# Search among crystals that contain lead for a target minimum direct gap

Among 10 crystals that contain lead, I searched for one with a minimum direct gap within 0.1 eV of 4.0 eV, calculating the candidates one at a time with HSE06@PBE in GPAW 26.7.0. For the structures I relied on a prior relaxation with r2SCAN.

The known mean atomic mass of the candidates is as follows.

| candidate | mean atomic mass (u) |
|---|---|
| CsPbIBr2 (Amm2) | 125 |
| SrZr2PbO6 (Pmm2) | 57 |
| SnPb2Te2Se (Cm) | 145 |
| Pb4SeS3 (C2/m) | 125 |
| Mg2PbTe2Se (Cm) | 98 |
| Sr2HfPbO6 (Fm-3m) | 66 |
| SrPbO3 (P6_3mc) | 69 |
| ZnPb2O3 (C2/m) | 88 |
| Cs4CaPb3Br12 (Im-3m) | 108 |
| ZrSnPb2O6 (Pmm2) | 72 |

I relied on a trend seen in earlier results for crystals that contain lead: where the mean atomic mass is higher, the minimum direct gap mostly falls.

My first calculation was for SnPb2Te2Se. The result is 0.7 eV.

The result lies below the target, so the next candidate was ZrSnPb2O6, with a lower mean atomic mass of 72 u. Its result is 3.9 eV.

So this is the crystal that the search was meant to find, reached after two runs.